# Matching a target elastic constant C44 within a set of crystals of the CsCl type that contain zinc

Here the search is over 10 crystals of the CsCl type that contain zinc for an elastic constant C44 of 40 GPa, allowing 3 GPa. The calculations are done one at a time with PET-MAD-S 1.6 in UPET.

The mean nearest-neighbour distance values below come from earlier calculations, one for each candidate.

```json
[
  {"candidate": "YZn", "mean nearest-neighbour distance (Å)": 3.090},
  {"candidate": "LiZn", "mean nearest-neighbour distance (Å)": 2.649},
  {"candidate": "TiZn", "mean nearest-neighbour distance (Å)": 2.710},
  {"candidate": "ZnCu", "mean nearest-neighbour distance (Å)": 2.527},
  {"candidate": "ZnAu", "mean nearest-neighbour distance (Å)": 2.726},
  {"candidate": "LaZn", "mean nearest-neighbour distance (Å)": 3.242},
  {"candidate": "ZnNi", "mean nearest-neighbour distance (Å)": 2.465},
  {"candidate": "ZnPd", "mean nearest-neighbour distance (Å)": 2.626},
  {"candidate": "ZnAg", "mean nearest-neighbour distance (Å)": 2.724},
  {"candidate": "ZnIn", "mean nearest-neighbour distance (Å)": 2.972}
]
```

Among crystals of the CsCl type that contain zinc, the earlier results show a trend: a larger mean nearest-neighbour distance mostly comes with a lower elastic constant C44. This tells us where to look. I started with LiZn, whose elastic constant C44 comes out as 45 GPa. Too high, so the next choice is TiZn, whose mean nearest-neighbour distance is larger at 2.710 Å. The result is 68 GPa. The rule of thumb fails for TiZn, whose result is further off. The mean nearest-neighbour distance is only part of the picture, so the search continues. Since the result is too high, I moved to a crystal with a larger mean nearest-neighbour distance, namely YZn (3.090 Å), which gives 38 GPa. So this is the one, and the search ends after three runs.